Sought is the one among 8 crystals that contain potassium whose effective electron mass equals 0.244 mₑ within 0.010 mₑ. Each candidate is calculated in turn with PBE+D3 using CP2K. Structural relaxation preceded the calculations and was done with PBE.

Known values of band gap, from earlier calculations, are collected in the table below for all candidates.

```
candidate	band gap (eV)
KNa3Se2 (C2/m)	1.471
KAu3S2 (C2/m)	1.194
KAu2Br3 (Cmcm)	2.410
K4NaAgCl6 (Cmmm)	2.741
KNaAg2Se2 (Cm)	0.477
K2Na3Ag3Se4 (Cm)	0.932
K2Na5AgSe4 (Cm)	0.964
K4I3Cl (Pm-3m)	4.047
```

Earlier results for crystals that contain potassium show that those with a larger band gap mostly also have a larger effective electron mass. This guides the choice of candidates. The first candidate is K4NaAgCl6, with an effective electron mass of 0.507 mₑ. The next candidate, KAu3S2, has a smaller band gap (1.194 eV), as the last result was too high. It gives 0.382 mₑ. This is too high, so a crystal with a smaller band gap comes next: KNaAg2Se2, whose band gap is 0.477 eV. It gives 0.197 mₑ. Next is K2Na3Ag3Se4, with a band gap of 0.932 eV, closest among the remaining candidates to the estimate of 0.659 eV from a straight line through the last two results. It gives 0.253 mₑ. That is close enough to 0.244 mₑ, so the search stops after four runs.